Screening crystals that contain potassium for a given mean nearest-neighbour distance

The aim is to find, among 10 crystals that contain potassium, one with a mean nearest-neighbour distance of 3.7597 Å, within 0.0500 Å. Candidates are calculated one after the other with MACE-MPA-0 in MACE. The mean atomic mass of every candidate is already known and is listed below.

\begin{tabular}{lr}
\hline
candidate & mean atomic mass (u) \\
\hline
KNbO3 (R3m) & 36.00 \\
KI (CsCl type) & 83.00 \\
KLaSnBiO6 (F-43m) & 60.17 \\
KNdO2 (R-3m) & 53.83 \\
K3PtO2 (P4\_2/mnm) & 57.40 \\
K2SnBr6 (Fm-3m) & 75.15 \\
KAgO (R3m) & 54.32 \\
KNaSe (Pnma) & 47.02 \\
K2Te (Pnma) & 68.60 \\
KLaZrSnO6 (I-4) & 48.39 \\
\hline
\end{tabular}

Previous results on crystals that contain potassium indicate that the mean nearest-neighbour distance is mostly larger when the mean atomic mass is higher. This trend directs the search.

For KLaSnBiO6, the first candidate, the mean nearest-neighbour distance is 2.2507 Å. This is too low, so the next candidate has a higher mean atomic mass: K2SnBr6, with 75.15 u. It gives 2.9115 Å. The value is too low. The candidate KI has a higher mean atomic mass, 83.00 u, and its result is 3.7663 Å. This matches 3.7597 Å within the tolerance. The search ends here.